Adjusting the pressure to set the mean nearest-neighbour distance of CaC2 (I4/mmm)

In this section, the pressure was sought at which the mean nearest-neighbour distance of CaC2 (I4/mmm) reached 1.640 Å to within 0.003 Å. The runs were made with r2SCAN in GPAW 26.7.0. Only the settings 0, 5, 10, 15 and 20 GPa were open to calculation.

Starting at 5 GPa, the calculation gave 1.676 Å. The value obtained so far was too high. Since pressure usually brings the atoms closer together, the next run used 15 GPa, which gave 1.650 Å. The last two runs, joined by a straight line, pointed to about 18.8 GPa. The next run was therefore made at 20 GPa, the nearest setting available, and gave 1.639 Å. It fell within the tolerance, so the search stopped at this point.